# Share of As replaced by Sb required for a given density of ZnSiAs2 (I-42d)

Target: a density of 4.94 g/cm³ for ZnSiAs2 (I-42d), within 0.02 g/cm³. Variable: share of As replaced by Sb. Method: r2SCAN in the unnamed plane-wave code. For this search, runs are limited to 0, 25, 50, 75 and 100 %.

A first calculation at 25 % gives 4.84 g/cm³. This is below the target. One run does not show which direction raises the value, so a second run is made at 75 %. It gives 5.03 g/cm³. Fitting a straight line to the last two results puts the target near 51 %. The run is made at 50 %, the nearest available setting, and gives 4.94 g/cm³. This meets the target of 4.94 g/cm³ within the tolerance, and the search is complete after three runs.

The table that follows summarizes every run, in the order in which it was made.

| share replaced (%) | density (g/cm³) |
|---|---|
| 25 | 4.84 |
| 75 | 5.03 |
| 50 | 4.94 |